**Strain along [1-100] under uniaxial stress and the mean nearest-neighbour distance of CoAg (WC type)**

This search looked for the strain along [1-100] under uniaxial stress that brought the mean nearest-neighbour distance of CoAg (WC type) to 2.689 Å, within 0.003 Å, using SevenNet-0 calculations in SevenNet 0.13.0. The settings open to the runs were limited to -3.6, -2.4, -1.2 and 0 %.

The search began at 0 %, which gave 2.709 Å. The value so far was too high. Since stretching a crystal usually moves its atoms apart, the next run used −2.4 %, which gave 2.672 Å. A straight line through the last two runs reached the target at about −1.3 %. The nearest available setting was −1.2 %, which gave 2.690 Å. Since this lay within the tolerance, the search was complete.